**Searching crystals of space group F-43m for a target volume per atom**

We look for a crystal with a volume per atom of 10.571 Å³, give or take 0.300 Å³, among 14 crystals of space group F-43m. Each candidate is calculated in turn with r2SCAN in the unnamed plane-wave code.

Each candidate's mean atomic mass is already available and is shown in the table.

| candidate | mean atomic mass (u) |
|---|---|
| MnInAgPd | 96.0 |
| LaTiAlPbO6 | 51.7 |
| BaNaSnBiO6 | 58.4 |
| BaSrZrPdO6 | 51.9 |
| LaZrAlPbO6 | 56.0 |
| MgHfTlAg | 128.8 |
| KNaTaAsO6 | 41.4 |
| LaHfAlPbO6 | 64.8 |
| TiNbRuMo | 84.4 |
| Fe2PtSn | 106.4 |
| NaLuRhSb | 105.7 |
| InCu4Sn | 81.3 |
| BaCaRuBO6 | 38.5 |
| ZrMnIrSi | 91.6 |

Earlier results for crystals of space group F-43m show that those with a higher mean atomic mass mostly also have a larger volume per atom. We used this to guide the choice of candidates. Our first candidate, ZrMnIrSi, gives a volume per atom of 14.309 Å³. To bring the value down, we take LaZrAlPbO6, which has a lower mean atomic mass (56.0 u). This gives 12.455 Å³. The result is above the target. We therefore pick BaCaRuBO6, whose mean atomic mass is lower at 38.5 u, and obtain 10.611 Å³. This crystal is the one the search was after. Finding it took three runs in total.